**Finding the share of I replaced by Br that gives SnH5CI3N2 (Amm2) a chosen formation energy**

At which share of I replaced by Br does the formation energy of SnH5CI3N2 (Amm2) reach -0.74 eV/atom, to within 0.01 eV/atom? Calculations with PBEsol+D3 in SIESTA answer this. Runs are possible only at 0, 33.3, 66.7 and 100 %.

A first run is made at 33.3 %. It gives -0.69 eV/atom.
Too high. The direction is not yet known, so a second run is made at 0 %. It gives -0.66 eV/atom.
A straight line through the two latest points meets the target at roughly 89 %. Next is 100 %, the nearest available, giving -0.74 eV/atom.
The result is within the tolerance. The search is complete after three runs.